I looked for the biaxial strain in the (001) plane at which MgGa4CdO8 (F-43m) has a minimum direct gap of 2.283 eV, allowing 0.010 eV either way, using PBE+D3 in SIESTA 5.4.2. All structures had first been relaxed with PBEsol, and the calculations were made on those. Only the settings -2, -1, 0, +1 and +2 % can be run, and no values in between.

A first run at +2 % gave a value of 2.189 eV. +1 % was tried next, because the first run, made at the end of the range of settings, gave a value that was too low and left candidates on one side only. It gave 2.282 eV. As this is within the tolerance, no further runs were needed. The search took two runs in total.